A wanted mean nearest-neighbour distance among crystals that contain strontium: work so far

This search covers 11 crystals that contain strontium. The target is a mean nearest-neighbour distance of 2.1366 Å, with a tolerance of 0.0300 Å, and I calculate the candidates singly with r2SCAN in VASP.

For every candidate I already have the mean atomic mass, given in this table.

| candidate | structure | mean atomic mass (u) |
|---|---|---|
| SrCa3In2Pd4 | P1 | 86.32 |
| BaSrZrHfO6 | C2/c | 59.07 |
| SrTi2B2O7 | R32 | 26.41 |
| Sr3Hf3In2C2 | P-4m2 | 105.20 |
| SrLaFe2O5 | P4/mmm | 46.47 |
| SrSnO3 | cubic perovskite | 50.87 |
| BaSr4 | R-3m | 97.56 |
| Sr2TiRuO6 | I4/m | 42.02 |
| SrCdO2 | P4/mmm | 58.01 |
| SrMg3O4 | Pm-3m | 28.07 |
| SrZr2PbO6 | Cmmm | 57.33 |

Among crystals that contain strontium, earlier results show that a higher mean atomic mass mostly goes with a larger mean nearest-neighbour distance. I let this guide which candidate to try.

The first calculation, for SrCdO2, gives 2.4643 Å. Above target, so the next candidate is SrLaFe2O5, with a lower mean atomic mass of 46.47 u. It gives 2.1250 Å. With this result, I have found the crystal I was looking for, after two runs.